For Mg2AlCuSe4 (I-42m), the biaxial strain in the (100) plane is sought that gives a band gap of 1.33 eV to within 0.01 eV. Each setting is evaluated with PBEsol in the unnamed plane-wave code. Runs can be carried out at -3, -1.5, 0, +1.5 and +3 %, and at no other settings.

For the first run, at −3 %, the value obtained is 1.42 eV. Because the opening run at the extreme end of the range already produced a value above the target, the search could move in one direction only. At −1.5 % the result was 1.40 eV. A straight line through the last two runs reaches the target at about +3.7 %. The nearest available setting is +3 %, which gives 1.27 eV. The last two runs, joined by a straight line, point to roughly +0.9 %. Since +1.5 % is the nearest setting available, it is calculated next and gives 1.33 eV. With this value inside the tolerance, no further runs are needed.